Here the question is which of 11 crystals that contain cobalt has a Debye temperature of 415.94 K, within 10.00 K. To answer it, I calculate the Debye temperature with PBEsol in the unnamed plane-wave code, one crystal at a time. I start from the mean nearest-neighbour distance of each candidate, known from earlier calculations:

| candidate | structure | mean nearest-neighbour distance (Å) |
|---|---|---|
| Co4W | I4/m | 2.451 |
| CaCoNiSn2 | I-4m2 | 2.652 |
| ZrCo6Si6 | P6/mmm | 2.350 |
| MnCoRuSi | F-43m | 2.478 |
| Co2NiSn | P4/mmm | 2.590 |
| TaAlCoNi | P4mm | 2.491 |
| ZnFe2Co4Si | P4/nmm | 2.388 |
| Nb2CoSi2 | Immm | 2.395 |
| CoPt3 | Cu3Au type | 2.708 |
| Al3CoAg | P3m1 | 2.472 |
| Li3CoNi5Ge3 | Imm2 | 2.403 |

For crystals that contain cobalt, earlier results suggest that the Debye temperature is mostly lower where the mean nearest-neighbour distance is larger. I let this guide the search.

1. I start with CaCoNiSn2, whose Debye temperature comes out as 221.26 K.
2. Too low, so the next candidate should have a smaller mean nearest-neighbour distance. I pick Al3CoAg, with 2.472 Å, which gives 490.71 K.
3. From the last two results, a straight line suggests a mean nearest-neighbour distance near 2.522 Å. I take TaAlCoNi, the nearest of those left at 2.491 Å, and obtain 428.54 K.
4. To bring the value down, I go to a crystal with a larger mean nearest-neighbour distance: Co2NiSn (2.590 Å). It gives 419.88 K.

This is the crystal I was looking for, so the search ends here.